We want to know the share of Se replaced by S for which the density of PtSeO (P3m1) comes to 10.15 g/cm³ within 0.05 g/cm³. Calculations with rVV10, carried out in VASP, will tell us. Keep in mind that runs are available only at 0, 25, 50, 75 and 100 %, so the answer has to be one of these values.

We begin with a run at 75 %, which gives 9.33 g/cm³. The value lies below the target. Since one run does not show the direction, we try 50 % next, which gives 9.60 g/cm³. Since the last step helped but fell short, we take a further step to 0 %. The result is 10.14 g/cm³. The result is within the accepted tolerance, so we can stop.